**Selecting from crystals of space group I4/mmm by elastic constant C44**

Which of 11 crystals of space group I4/mmm has an elastic constant C44 of 30.2 GPa, within 5.0 GPa? The elastic constant C44 is calculated with PBEsol in the unnamed code, one candidate at a time.

Earlier calculations supply the volume per atom for all candidates, which are listed here.

| candidate | volume per atom (Å³) |
|---|---|
| Hf4TiN5 | 11.06 |
| Sr2AlO4 | 12.64 |
| SrVAs2 | 20.88 |
| MnFe2Pt5 | 14.08 |
| Zr3C2N | 12.42 |
| CsRe2P2 | 21.83 |
| MnCo5Ni2 | 10.52 |
| ZrHf3N4 | 11.50 |
| Al4Pt | 15.48 |
| TaNi3 | 11.90 |
| Ta8Co | 16.78 |

Earlier results for crystals of space group I4/mmm show that those with a larger volume per atom mostly have a lower elastic constant C44, and this guides the choice.

ZrHf3N4 comes first. Its elastic constant C44 is 122.2 GPa. Since the value is too high, Ta8Co follows, with its larger volume per atom of 16.78 Å³. The result is 67.5 GPa. A linear estimate puts the target near a volume per atom of 20.38 Å³, so SrVAs2, the nearest remaining at 20.88 Å³, comes next. The result is 44.7 GPa. That lies above the target. Choosing a larger volume per atom leads to CsRe2P2, at 21.83 Å³, which gives 31.4 GPa. This crystal meets the target within the tolerance, which ends the search.